The question considered is which biaxial strain in the (100) plane brings the minimum direct gap of Si3GeO8 (C2/m) to 3.511 eV, with a tolerance of 0.030 eV. It is answered by WC calculations in SIESTA 5.4.2. Structural relaxation was carried out separately, with PBEsol, before the properties were computed. The search is restricted to the computed settings, namely -1, 0, +1 and +2 %.

A first calculation at 0 % gives 3.692 eV.

The value is higher than required. A second run, at +2 %, is needed to see which way it changes, and it gives 3.331 eV.

A straight line through the last two runs reaches the target at about +1.0 %. The nearest available setting is +1 %, which gives 3.510 eV.

The search therefore ends, having required three runs in total.